From 11 films with (010) faces, a crystal is to be identified whose ionisation energy is 7.255 eV, within 0.040 eV. The ionisation energy is obtained one candidate at a time from PBEsol calculations in the unnamed code. Earlier calculations give the following values of band gap for the candidates.

| candidate | crystal structure | film | band gap (eV) |
|---|---|---|---|
| AlGa3P2N2(010) | Cm | 3.5 Å | 2.450 |
| MgZnCdO3(010) | Cm | 5.0 Å | 1.490 |
| Al2GaInSbAs3(010) | Cm | 10.4 Å | 0.677 |
| HgP4(010) | P2_1/c | 10.4 Å | 0.477 |
| ZrInAgTe3(010) | P2_1/m | 8.2 Å | 0.686 |
| SrW2O6(010) | C2/m | 8.8 Å | 1.552 |
| ZnCd2Hg2S5(010) | Cm | 8.1 Å | 1.302 |
| Ga3InSbAs3(010) | Cm | 10.4 Å | 0.621 |
| AlIn4Sb2P3(010) | R3m | 4.3 Å | 1.575 |
| AlGa3As2P2(010) | Cm | 3.9 Å | 1.709 |
| NbAlO4(010) | Pnc2 | 11.5 Å | 2.989 |

Since earlier results for films with (010) faces show that a larger band gap mostly accompanies a higher ionisation energy, this relation serves as a guide in choosing among the candidates.

The first crystal calculated is AlGa3As2P2(010), with a result of 5.501 eV. To raise the result, the search moves to a larger band gap: NbAlO4(010), with 2.989 eV, gives 7.261 eV. As this agrees with the target value of 7.255 eV within the tolerance, this crystal is the one sought.